Search over biaxial strain in the (010) plane for the density of Zr2TiPdSi4 (Pm)

Target: density of Zr2TiPdSi4 (Pm) at 5.705 g/cm³ ± 0.020 g/cm³. Variable: biaxial strain in the (010) plane. Method PBEsol, program GPAW 26.7.0. Runs are available only at -2.4, -1.2, 0, +1.2 and +2.4 %.

Initial setting 0 %, result 5.793 g/cm³.

+2.4 % was chosen next because stretching a crystal usually lowers its density and the value so far is too high. It gives 5.643 g/cm³.

From a linear fit to the last two runs, target near +1.4 %. Closest setting +1.2 % gives 5.719 g/cm³.

The result is close enough to 5.705 g/cm³. Search ends.

Summary of all runs above, oldest first:

| strain (%) | density (g/cm³) |
|---|---|
| 0 | 5.793 |
| 2.4 | 5.643 |
| 1.2 | 5.719 |